Finding the thickness of a film with (010) faces that gives HfTiN (Cmmm) a desired density of states near the Fermi level

To find out which thickness of a film with (010) faces gives HfTiN (Cmmm) a density of states near the Fermi level of 0.77 states/eV per atom, within 0.01 states/eV per atom, we carry out a series of PBE calculations in GPAW. Calculations are available only at the following settings: 3.8, 7.5, 11.3 and 15.1 Å.

At 3.8 Å, the first run gives 1.03 states/eV per atom. Starting at the limit of the range, the first run gave too high a value. The remaining settings all lie on one side of it. Of these, 7.5 Å comes next. Its run gives 0.96 states/eV per atom. Continuing in the same direction to 11.3 Å gives 0.85 states/eV per atom, as the previous step had not gone far enough. We are closer but not there yet, so the next run goes further, to 15.1 Å. It yields 0.77 states/eV per atom. The result lies within the tolerance of the target value, so no further runs are needed.